AlAgS2 (I-42d): choice of share of S replaced by O for a target band gap

PBEsol calculations in VASP are used to find the share of S replaced by O that gives AlAgS2 (I-42d) a band gap of 0.699 eV. A result within 0.060 eV counts as a match. No setting other than 0, 25, 75 and 100 % is open for a run.

The search starts at 25 %. The result there is 1.819 eV. This is too high. One run does not show which way to go, so a second run is made at 0 %. It gives 1.832 eV.

The last change took the value further from the target. The next setting is 75 %, in the other direction. It gives 0.721 eV. This lies close enough to the target of 0.699 eV. The search stops after three runs.